Among 16 crystals of space group I4_1/a, I looked for one with a band gap of 3.625 eV (within 0.200 eV), calculating candidates one by one with PBEsol in VASP 6.6.1. Earlier calculations provide the mean nearest-neighbour distance for every candidate, as shown in the following table.

```
candidate  mean nearest-neighbour distance (Å)
CaTeO4                                   1.940
LaAsO4                                   1.846
CeAsO4                                   1.847
CaCu2O4                                  1.914
BiPO4                                    1.701
CaMoSe4                                  2.439
HfGeS4                                   2.316
ZnNi2O4                                  1.930
BiAsSe4                                  2.520
AuSn4                                    2.879
KBrO4                                    1.838
CaSeO4                                   1.794
ZrGeO4                                   1.840
BiAsO4                                   1.839
WAsO4                                    1.926
SrWSe4                                   2.463
```

The choice of the next candidate is guided by earlier results for crystals of space group I4_1/a, in which a larger mean nearest-neighbour distance mostly coincided with a smaller band gap.

The calculation for SrWSe4, the first candidate, gives 0.569 eV.

Too low, so KBrO4 was next, as its mean nearest-neighbour distance of 1.838 Å is smaller. The result was 3.123 eV.

Draw a straight line through the last two points. It reaches the target at a mean nearest-neighbour distance of roughly 1.715 Å. BiPO4, at 1.701 Å, is the closest match left. It gives 3.668 eV.

At 3.668 eV, BiPO4 satisfies the target of 3.625 eV, after three runs in total.